This page records a search among 11 films with (11-20) faces that contain bismuth for a surface energy of 0.649 J/m², with a tolerance of 0.030 J/m². Each candidate is calculated in turn with PBEsol in the unnamed plane-wave code. From previous calculations, the mean nearest-neighbour distance of each candidate is as follows.

| candidate | crystal structure | film | mean nearest-neighbour distance (Å) |
|---|---|---|---|
| NiBi(11-20) | NiAs type | 6.2 Å | 2.6111 |
| AgPtBi2(11-20) | P-3m1 | 8.9 Å | 2.7595 |
| GaBiTeO6(11-20) | P312 | 7.8 Å | 1.9345 |
| TlBiTe2(11-20) | R-3m | 11.2 Å | 3.0977 |
| Hf4BiAsP2(11-20) | P-6m2 | 5.6 Å | 2.5277 |
| Sc2BiP(11-20) | P6_3/mmc | 3.8 Å | 2.6188 |
| KBiS2(11-20) | R-3m | 10.2 Å | 2.8032 |
| BaAgBi(11-20) | P6_3/mmc | 4.9 Å | 2.9489 |
| NaBiO3(11-20) | R-3 | 11.2 Å | 2.1235 |
| InBiSbAs(11-20) | R3m | 6.2 Å | 2.8300 |
| Li4Ag2PbBi(11-20) | R3m | 11.8 Å | 2.7574 |

For films with (11-20) faces that contain bismuth, previous results suggest that the surface energy is usually lower when the mean nearest-neighbour distance is larger. This steers the search.

Starting with KBiS2(11-20), the result is 0.499 J/m². Since the value is too low, a crystal with a smaller mean nearest-neighbour distance comes next. That is Sc2BiP(11-20), at 2.6188 Å, and it yields 0.986 J/m². The linear estimate from the last two results is a mean nearest-neighbour distance of about 2.7464 Å. The closest remaining candidate is Li4Ag2PbBi(11-20), at 2.7574 Å, which gives 0.636 J/m². The result meets the target of 0.649 J/m², so this is the crystal we wanted.